The goal is a density of 5.628 g/cm³, to within 0.100 g/cm³, among 12 crystals of space group C2 that contain oxygen. Candidates are calculated one after another with LDA in VASP. Already available for every candidate is its mean atomic mass:

```
candidate     mean atomic mass (u)
Si2CO6                       18.24
V4WMoO16                     33.62
V2CdHgO7                     47.90
V2ZnCdO7                     35.61
TaGaO4                       52.44
YScTa2O8                     51.98
LaY2ScSi4O14                 31.73
Si2SnO6                      30.10
SiO2                         20.03
Li2TaNbO6                    38.37
CO2                          14.67
SiGeO4                       27.45
```

In earlier results for crystals of space group C2 that contain oxygen, mean atomic masses and densities mostly rise together: a higher mean atomic mass, a higher density. The selection follows this trend.

1. Starting with YScTa2O8, the density comes out at 7.713 g/cm³.
2. The result is above the target. We move to a lower mean atomic mass and take V2ZnCdO7 (35.61 u), which gives 4.745 g/cm³.
3. A straight line through the last two results puts the target at a mean atomic mass of about 40.48 u. Nearest among the rest is Li2TaNbO6 (38.37 u), which gives 5.587 g/cm³.

It meets the target 5.628 g/cm³, and the search ends with this crystal.